I want the density of Sr2ZrRuO6 (I4/m) to come to 6.00 g/cm³, within 0.01 g/cm³, and I search for the pressure that achieves this with r2SCAN calculations in VASP 6.6.1. You can choose among 0, 1.5, 3 and 4.5 GPa, since these are the settings at which runs can be done.

I start at 0 GPa and get 5.90 g/cm³. The value so far is too low. Since pressure raises the density, I know which side to search on, and I try 1.5 GPa next. It gives 5.95 g/cm³. According to a linear estimate from the last two runs, about 3.0 GPa should hit the target. The nearest available choice is 3 GPa. It yields 6.00 g/cm³. That is within the tolerance, which ends the search.